The aim is to find, among 12 crystals that contain zinc, one whose maximum zone-centre phonon frequency without LO shift comes to 307.36 cm⁻¹, within 9.00 cm⁻¹. I ran PET-MAD-S 1.6 in UPET 0.3.1 for one candidate at a time.

The table below lists the mean nearest-neighbour distance of each candidate, taken from earlier calculations.

| candidate | structure | mean nearest-neighbour distance (Å) |
|---|---|---|
| ZnCdSe2 | Pmc2_1 | 2.507 |
| Zn5HgTe4Se2 | P3m1 | 2.575 |
| ZnSn2F6 | Immm | 2.116 |
| Zn2CuAu | Heusler | 2.638 |
| ZnCu2GeTe2Se2 | P1 | 2.456 |
| ZnSnBi2 | R3m | 2.791 |
| ZnCdSi2As4 | I-4 | 2.411 |
| Mg2Zn3Se2S3 | R3m | 2.396 |
| Zn4CdTe2S3 | R3m | 2.409 |
| Li3Zn2Bi2 | C2/m | 2.722 |
| ZnCd4Se5 | Imm2 | 2.574 |
| LiZnPTe4 | I-4 | 2.535 |

Among crystals that contain zinc, the earlier calculations mostly pair a larger mean nearest-neighbour distance with a lower maximum zone-centre phonon frequency without LO shift. I applied this rule only to crystals that contain zinc when choosing the next candidate.

1. I started with ZnCdSe2, whose maximum zone-centre phonon frequency without LO shift came out as 213.06 cm⁻¹.
2. To bring the value up, I turned to a crystal with a smaller mean nearest-neighbour distance. That was Mg2Zn3Se2S3, at 2.396 Å, which gave 392.55 cm⁻¹.
3. A linear estimate from the last two results points to a mean nearest-neighbour distance of about 2.449 Å. Among those left, ZnCu2GeTe2Se2 with 2.456 Å comes closest, and its result was 228.17 cm⁻¹.
4. Following a straight line through the last two results leads to a mean nearest-neighbour distance of about 2.427 Å. I ran ZnCdSi2As4, the nearest remaining candidate at 2.411 Å, and obtained 384.71 cm⁻¹.

The search ended with no crystal found. From the rule I followed and the values collected so far, I expected the mean nearest-neighbour distance of the wanted crystal to fall between 2.411 Å and 2.456 Å. No candidate left untried has a mean nearest-neighbour distance in that interval. Of the crystals I did compute, ZnCdSi2As4 came closest, with 384.71 cm⁻¹.